Picking one of the crystals that contain oxygen by its band gap

Task: among 10 crystals that contain oxygen, locate one whose band gap lies within 0.100 eV of 2.427 eV. Each candidate gets its own rVV10 calculation in VASP. Before these calculations, another method, PBEsol, relaxes the crystal structures. The mean atomic mass is already known for every candidate:

| candidate | structure | mean atomic mass (u) |
|---|---|---|
| ZnCdC2O6 | R-3 | 29.78 |
| GeO2 | P1 | 34.88 |
| SrSnO3 | R-3 | 50.87 |
| HfW2GeO10 | Pmm2 | 55.63 |
| Mg2HfTiO6 | P4mm | 37.10 |
| Cu2SnO4 | spinel | 44.26 |
| Sr2FeRuO6 | P4/mmm | 42.81 |
| Sr2TiFeO6 | P4/mmm | 37.49 |
| AlCuO2 | R-3m | 30.63 |
| TiO2 | P6_222 | 26.62 |

Among crystals that contain oxygen, a higher mean atomic mass mostly goes with a smaller band gap, according to earlier results. The search uses this to pick candidates.

1. We start with Cu2SnO4 and get 0.000 eV.
2. That is too low, so we move to a crystal with a lower mean atomic mass: ZnCdC2O6, at 29.78 u. It gives 3.219 eV.
3. A straight line through the last two results puts the target at a mean atomic mass of about 33.34 u. Of the candidates left, GeO2 comes nearest (34.88 u) and gives 3.472 eV.
4. The result for GeO2 moves away from the target, against the rule of thumb. So the mean atomic mass is not all that counts, and we continue. We need a lower value and turn to Sr2FeRuO6, with a higher mean atomic mass of 42.81 u. It returns 0.000 eV.
5. We fit a straight line to the last two results and find a mean atomic mass of about 37.27 u. Among the rest, Mg2HfTiO6 (37.10 u) is nearest. It gives 2.490 eV.

That matches 2.427 eV, and the search ends with this crystal after five runs.